**Finding the right strain along [010] under uniaxial stress for the volume per atom of Al2AsP (Pm)**

Our aim was to tune the strain along [010] under uniaxial stress until the volume per atom of Al2AsP (Pm) came within 0.010 Å³ of 22.074 Å³. All runs were done in Quantum ESPRESSO with PBE. The calculations could be done at -0.8, 0, +0.8 and +1.6 % only.

The run at 0 % comes out at 22.162 Å³. Our current value is too high. From physics we expect that stretching a crystal usually gives it more volume. Following that, we chose −0.8 %, and it gave 22.071 Å³.

That lies within the tolerance of the target, so no more runs are needed. To hit 22.074 Å³ exactly, interpolation between the runs suggests a setting of about −0.774 %.